We ask which of 13 crystals that contain silicon has a minimum direct gap of 3.072 eV, within 0.200 eV, and calculate the minimum direct gap one candidate at a time with LAK in VASP 6.6.1. We take the crystal structures as relaxed with PBE and do not relax them again. The table lists the mean atomic mass of each candidate, which is already known.

| candidate | mean atomic mass (u) |
|---|---|
| SiO2 (Pbcn) | 20.03 |
| HfSiTe4 (Cmc2_1) | 119.50 |
| Ti3SiO8 (C2/m) | 24.97 |
| ZrSi2GeN4O2 (P1) | 30.80 |
| SiO2 (fluorite) | 20.03 |
| SiO2 (P2_13) | 20.03 |
| Cd2SiSnN4 (Pc) | 53.46 |
| SiSn3O8 (Cmmm) | 42.68 |
| MgSiN2 (P3m1) | 20.10 |
| Na4SiCO6 (C2) | 19.00 |
| SnSiO4 (R-3m) | 35.13 |
| SiGe5N8 (I-4) | 35.95 |
| ZrSi3O8 (R3m) | 25.29 |

Earlier results for crystals that contain silicon show that those with a higher mean atomic mass mostly have a smaller minimum direct gap. This guides the choice of candidates.

The first candidate is ZrSi3O8, and its minimum direct gap comes out as 4.549 eV.

Since the value lies above the target, we choose a higher mean atomic mass and calculate Cd2SiSnN4 (53.46 u), which gives 1.197 eV.

From a linear estimate, the target lies at a mean atomic mass of about 37.70 u. Among the candidates left, SiGe5N8 is closest with 35.95 u, giving 2.970 eV.

The search therefore ends with this crystal after three runs.